# Matching a wanted formation energy within a set of crystals of space group Pmmm

The aim is to find, among 11 crystals of space group Pmmm, a crystal whose formation energy is 0.30 eV/atom to within 0.03 eV/atom. Candidates are calculated one after another using PBE+D3(BJ) in CP2K 2026.2. Values of the mean nearest-neighbour distance, known from earlier calculations, are listed for all candidates below.

```
candidate,mean nearest-neighbour distance (Å)
Li2Al3Ga,2.53
LiAlPbAs2,2.63
ZnAlCuSb2,2.66
Al3GaAu2,2.66
ZnAlCuBi2,2.72
ZnAlCuAs2,2.55
ZnAlCuP2,2.44
Al3GaCu2,2.49
Li7InO4,1.89
AlAuPbAs2,2.69
Te3O4,2.13
```

In earlier results for crystals of space group Pmmm, the mean nearest-neighbour distance and the formation energy mostly rise together, so that a larger mean nearest-neighbour distance tends to accompany a higher formation energy. This informs the choice of candidate. The first candidate is LiAlPbAs2, with a formation energy of 0.02 eV/atom. Being too low, the last result points to a larger mean nearest-neighbour distance. AlAuPbAs2, with 2.69 Å, is calculated next and gives 0.29 eV/atom. This crystal therefore meets the requirement, and the search concludes after two runs.